For Ni4Si3Ge (Pm) we ask which biaxial strain in the (001) plane gives a volume per atom of 12.81 Å³ within 0.02 Å³. The answer comes from a series of PET-OMat-S calculations carried out in UPET 0.3.1. The available settings are -1.5, 0, +1.5 and +3 %, and no others can be used for a run.

We start at 0 % and obtain 12.49 Å³.

At this point the value is too low. Recall that stretching a crystal usually gives it more volume. Following this, we move to +1.5 %, which gives 12.65 Å³.

From the last two runs, a straight line suggests +3.0 %. We take the nearest available setting, +3 %, and obtain 12.80 Å³.

At +3 % we get 12.80 Å³, which meets the target of 12.81 Å³. The search took three runs.